# Finding the biaxial strain in the (0001) plane that gives Li2GeTeO6 (R3) the wanted density

The question addressed here is at which biaxial strain in the (0001) plane the density of Li2GeTeO6 (R3) reaches 5.18 g/cm³, within 0.01 g/cm³, and calculations with VASP at the PBE level are used to answer it. Because runs can be performed only at -1, 0, +1 and +2 %, the discussion that follows is confined to these settings.

At 0 %, the initial calculation yields 5.26 g/cm³. The result so far was too high, and since stretching a crystal usually lowers its density, the next run used +1 %, which gave 5.19 g/cm³. Since 5.19 g/cm³, obtained at +1 %, meets the target of 5.18 g/cm³, the search concludes after two runs.